# Matching a set lattice parameter a for TaRuN2 (P-6) by varying the pressure

At which pressure does the lattice parameter a of TaRuN2 (P-6) come to 5.133 Å, within 0.002 Å? Calculations with PBE, run in GPAW 26.7.0, are used to find out. Results can only be obtained for 0, 1.5, 3 and 6 GPa.

The search begins at 0 GPa, which gives 5.169 Å.

At this stage the result is too high. It is known that pressure usually shortens the lattice parameters, so the search moved to 3 GPa, which gave 5.150 Å.

The last two runs, joined by a straight line, reach the target at approximately 5.7 GPa. The next run is therefore at 6 GPa, which gives 5.132 Å.

This meets the target within the tolerance, so the search is complete after three runs.